Pressure and the mean nearest-neighbour distance of ZrHf2N2 (R3m)

Search log for ZrHf2N2 (R3m): which pressure gives a mean nearest-neighbour distance of 2.2543 Å, with a tolerance of 0.0010 Å? Each point is an r2SCAN calculation in VASP 6.6.1. Available settings for the runs: 0, 2.5, 5 and 10 GPa, and no others.

At 0 GPa, the first calculation returns 2.2694 Å. With the value too high and the fact that pressure usually brings the atoms closer together, 2.5 GPa is the next setting to run. It yields 2.2620 Å.

Drawing a straight line through the two latest results puts the target at about 5.1 GPa, so 5 GPa is used as the nearest available setting. Result: 2.2548 Å. That is within tolerance, so the search stops here.